The task is to find a crystal among 12 crystals that contain selenium whose minimum direct gap is 0.728 eV. A deviation of 0.040 eV is allowed. We calculate one candidate after another with TM in VASP. The structures used here come from an earlier relaxation with HSE06+D3.

We already have the mean atomic mass of each candidate. The table shows these values.

<table>
<tr><th>candidate</th><th>structure</th><th>mean atomic mass (u)</th></tr>
<tr><td>Bi2Te2Se</td><td>R-3m</td><td>150.43</td></tr>
<tr><td>Bi6Te3Se4S2</td><td>P-1</td><td>134.45</td></tr>
<tr><td>Mg2Al2Se5</td><td>P-3m1</td><td>55.27</td></tr>
<tr><td>Zn2Al2Se5</td><td>P-3m1</td><td>64.40</td></tr>
<tr><td>GaSe</td><td>P-6m2</td><td>74.35</td></tr>
<tr><td>Bi6Te3Se4S2</td><td>Cm</td><td>134.45</td></tr>
<tr><td>In2Se3</td><td>P-3m1</td><td>93.31</td></tr>
<tr><td>Bi3SbTe4Se2</td><td>Pm</td><td>141.70</td></tr>
<tr><td>AlIn2Se3</td><td>P1</td><td>82.26</td></tr>
<tr><td>InSe</td><td>P6_3/mmc</td><td>96.90</td></tr>
<tr><td>Al2Cd2Se5</td><td>P-3m1</td><td>74.85</td></tr>
<tr><td>Ca2Al2Se5</td><td>P-3m1</td><td>58.78</td></tr>
</table>

For crystals that contain selenium, earlier results link two properties. A higher mean atomic mass mostly comes with a smaller minimum direct gap. We pick candidates with this in mind.

First comes Bi3SbTe4Se2. The calculated minimum direct gap is 0.294 eV. The last result is too low. We therefore try In2Se3, whose mean atomic mass of 93.31 u is lower. This gives 0.743 eV. The result is close enough to the target. This crystal is the answer.